### Point defects in crystals that contain cadmium: search by maximum gap near the Fermi level

Among 13 point defects in crystals that contain cadmium, a crystal is sought whose maximum gap near the Fermi level is 0.202 eV ± 0.020 eV. Candidates are calculated one by one with LDA in GPAW. Values of change in volume per atom for the candidates, from earlier calculations:

| candidate | crystal structure | defect | change in volume (%) |
|---|---|---|---|
| Cd2TeSe | P-4m2 | P-doped, cell of 32 atoms | −2.160 |
| Zn2Cd3TeS4 | R3m | Be-doped, cell of 30 atoms | −1.609 |
| Mg3Zn2CdO6 | P3m1 | 16.7% N | 0.274 |
| Zn5CdO6 | P3m1 | 20% Mg | 0.437 |
| ZnCdTe2 | P-4m2 | 12.5% Ag | −1.082 |
| Al2CdS4 | spinel | In-doped, cell of 28 atoms | 0.733 |
| CdTe | wurtzite | 25% Mn, +1.6% biaxial strain in the (0001) plane | −2.279 |
| CdSe | zinc blende | P-doped, cell of 32 atoms | −0.928 |
| ZnCd3S4 | P-43m | 25% In | 2.652 |
| Zn4CdSe2S3 | R3m | As-doped, cell of 30 atoms | −0.217 |
| BaCdAsF | P4/nmm | In-doped, cell of 32 atoms | 0.802 |
| ZnCdSeS | P3m1 | In-doped, cell of 36 atoms | 1.126 |
| Cd3Te2Se | I-4m2 | 20% Cl | 0.878 |

Earlier results for point defects in crystals that contain cadmium show that those with a larger change in volume per atom mostly have a larger maximum gap near the Fermi level. This guides the choice of the next candidate. In-doped ZnCdSeS is calculated first. Its maximum gap near the Fermi level is 0.892 eV. Too high. Next: ZnCdTe2 with 12.5% Ag, with a smaller change in volume per atom (−1.082 %). Result: 0.809 eV. The result exceeds the target. The next candidate has a smaller change in volume per atom: CdTe with 25% Mn (−2.279 %), giving 0.204 eV. This is the crystal sought. The search is complete after three runs.